For LuAlO3 (R3m), runs with r2SCAN in VASP were used to locate the biaxial strain in the (0001) plane that gives a band gap of 4.309 eV ± 0.010 eV. Prior to these calculations, all structures had been relaxed using PBE. The search is restricted to the computed settings, namely -3, -2, -1 and 0 %.

The first run, at 0 %, gives 4.221 eV. A value that is too low at the outermost setting leaves only one direction open. This was the outcome of the first run, and the search continued with -2 %, which gave 4.413 eV. A straight line through the last two runs reaches the target at about -0.9 %. The nearest available setting is -1 %, which gives 4.312 eV. The search is complete. The setting -1 % gives 4.312 eV, within the tolerance.